At which share of N replaced by S does the lattice parameter a of TaNbVN3 (P-6) reach 5.186 Å, within 0.008 Å? We answer this with PBEsol calculations in the unnamed code. We can only run the calculation at 0, 5.56, 11.11 and 16.67 %. No other settings are available.

We begin with 11.11 % and obtain 5.168 Å. Too low. With only one point, the direction is unclear. A run at 16.67 % gives 5.207 Å. The search ends without a match. The settings 11.11 % and 16.67 % are next to each other, and 5.186 Å lies between their results. Both miss the tolerance. 11.11 % comes closest, at 5.168 Å. Linear interpolation between the two gives about 13.7 %.